A search for a target minimum direct gap of W3MoSe6S2 (Pm) by adjusting the strain along [010] under uniaxial stress

Calculations with PBE+D3(BJ) in VASP are used to find the strain along [010] under uniaxial stress at which W3MoSe6S2 (Pm) has a minimum direct gap of 1.09 eV, to within 0.01 eV. At settings other than -1.5, 0, +1.5 and +3 %, no runs could be done.

The search begins at 0 %, and the result there is 1.15 eV.

The value is too high. Since a single run does not show the direction, a second run follows at +1.5 %, giving 1.19 eV.

From a straight line through the last two runs, the target should be reached near -2.2 %. The run at -1.5 %, the nearest available setting, gives 1.10 eV.

This is within the tolerance, so the search ended after three runs.